### Screening crystals of four elements by electronic permittivity

Calculations with PBEsol in Quantum ESPRESSO are used to find which of 9 crystals of four elements reaches an electronic permittivity of 6.446, within 0.100. We go through the candidates one by one. Earlier calculations give the band gap of each candidate. The table below lists these values.

```
candidate   structure  band gap (eV)
Cs2NaSbCl6      Fm-3m          2.967
KLaBrN            R3m          2.044
CaMg2AsP         P3m1          1.207
BaSrTi2O6      P4/mmm          1.814
Cs2NaLaCl6      Fm-3m          5.080
CaHfMoO6         P312          2.675
CsAg2PS4        I-42m          1.134
La2HS2F         P-6m2          1.796
Ba2ZrPbO6        I4/m          2.184
```

Earlier results for crystals of four elements show that those with a larger band gap mostly have a lower electronic permittivity. We use this to guide the choice. We start the search with La2HS2F and obtain 6.718. We are above the target, so the next crystal should have a larger band gap. BaSrTi2O6 fits, with 1.814 eV, and gives 6.530. BaSrTi2O6 meets the target with 6.530. The search ends after two runs.